The study seeks the share of Mo replaced by Nb at which WMo (Cmmm) has a lattice parameter c of 4.481 Å, within 0.002 Å. We run PET-MAD-S 1.6 in UPET to find it. Runs are available at 0, 6.25, 12.5 and 25 % and at no other setting.

At 12.5 %, the first calculation yields 4.486 Å. Since the value exceeds the target and one run gives no direction, we add a run at 0 %. It returns 4.470 Å. From the last two runs, a linear estimate puts the target at about 8.6 %. The run at 6.25 %, the nearest available setting, returns 4.478 Å. The search ends without a suitable setting. The target of 4.481 Å lies between the results for 6.25 % and 12.5 %, which are neighbours, but neither falls within the tolerance. The closest is 6.25 %, with 4.478 Å, and a straight line between the two results reaches the target at about 8.6 %.

The table that follows summarizes the runs above, ordered as we make them.

| share replaced (%) | c (Å) |
|---|---|
| 12.5 | 4.486 |
| 0 | 4.470 |
| 6.25 | 4.478 |